In-plane stress of TiCrC2 (R-3m) as a function of biaxial strain in the (11-20) plane

Problem: at which biaxial strain in the (11-20) plane does the in-plane stress of TiCrC2 (R-3m) reach -3.88 GPa, within 0.90 GPa? Calculations with PET-OMAD-S in UPET 0.3.1 answer this. Admissible settings: -1.5, -0.75, +0.75 and +1.5 %. No intermediate values can be computed.

The search begins at +0.75 %, where the value is 4.33 GPa. With the value too high, the next setting is chosen on the side indicated by physics: more stretching needs more tensile stress. This gives -1.5 %, with the result -8.40 GPa. A line through the last two points meets the target at about -0.70 %. The run at -0.75 %, the nearest setting, yields -4.11 GPa. The result lies within the tolerance, and the search stops here, after three runs.